Which of 9 crystals with the cubic perovskite structure has a longitudinal speed of sound of 6.782 km/s, within 0.080 km/s? The longitudinal speed of sound is calculated with SevenNet-l3i5 in SevenNet, one candidate at a time. Known values of the volume per atom, from earlier calculations, are listed for each candidate below.

```
candidate,volume per atom (Å³)
BaSnO3,14.7
BaSiO3,11.3
BaTaO3,14.1
HfGeO3,13.7
GaCoO3,10.1
KMgF3,13.3
BaGeO3,12.7
BaPbO3,16.5
KSnF3,20.9
```

The search relies on a trend seen in earlier results for crystals with the cubic perovskite structure. Those with a larger volume per atom mostly have a lower longitudinal speed of sound.

The first calculation, for KSnF3, gives 4.265 km/s. Since the value is too low, BaGeO3 is chosen next for its smaller volume per atom, 12.7 Å³. It gives 6.380 km/s. Joining the last two results by a straight line suggests a volume per atom of about 11.1 Å³. BaSiO3, at 11.3 Å³, is the nearest remaining candidate and gives 7.286 km/s. Given the rule of the search and the results of three runs, the wanted volume per atom should be between 11.3 Å³ and 12.7 Å³. No candidate that has not yet been tried has a value in that span, so the search ends without a match. The best result was 6.380 km/s, for BaGeO3.